The question is at which biaxial strain in the (0001) plane the Drude plasma energy of NiAs (NiAs type) reaches 6.464 eV, within 0.010 eV. We answer it with PBEsol calculations in the unnamed plane-wave code. Each run must use one of the settings -2, -1, 0, +1 and +2 %. Other settings are not available.

At -2 %, the first calculation gives 6.717 eV. Because the opening run was made at an extreme setting and already gave a value that is too high, the search can only move in one direction. We continue with -1 %, which yields 6.671 eV. Right direction, not far enough. A run at 0 % gives 6.551 eV.

A straight line through the last two runs reaches the target at about +0.7 %. The nearest available setting is +1 %, which gives 6.486 eV. Since the last step moved toward the target but fell short, we continue in the same direction to +2 %, which yields 6.457 eV. The result is within the tolerance, which completes the search. In total we made five runs. For reference, interpolation between the runs gives about +1.76 % for exactly 6.464 eV.

The table below lists every run described above, in the order in which it was made.

\begin{tabular}{lr}
\hline
strain (\%) & Drude plasma energy (eV) \\
\hline
-2 & 6.717 \\
-1 & 6.671 \\
0 & 6.551 \\
1 & 6.486 \\
2 & 6.457 \\
\hline
\end{tabular}